# Matching a desired mean nearest-neighbour distance within a set of crystals that contain aluminium

Which of 8 crystals that contain aluminium reaches a mean nearest-neighbour distance of 2.4421 Å, within 0.0200 Å? To answer this, I computed the mean nearest-neighbour distance of one candidate at a time with PBEsol+D3(BJ) in Quantum ESPRESSO. The table below gives the known mean atomic mass of every candidate.

| candidate | structure | mean atomic mass (u) |
|---|---|---|
| AlBP2 | P3m1 | 25 |
| AlBN2 | P-6m2 | 16 |
| GaAlSb2 | P-4m2 | 85 |
| AlN | zinc blende | 20 |
| GaAlP2 | P-4m2 | 40 |
| Al4CN2O | I-42m | 20 |
| GaAlAs2 | P-4m2 | 62 |
| GaAlN2 | P-4m2 | 31 |

I chose candidates using a trend seen in earlier results for crystals that contain aluminium: those with a higher mean atomic mass mostly also have a larger mean nearest-neighbour distance.

1. The first candidate was GaAlN2, for which I obtained a mean nearest-neighbour distance of 1.8986 Å.
2. The value falls short of the target. I therefore chose a candidate with a higher mean atomic mass, namely GaAlAs2 (62 u), and obtained 2.4327 Å.

This crystal is therefore the one I was looking for.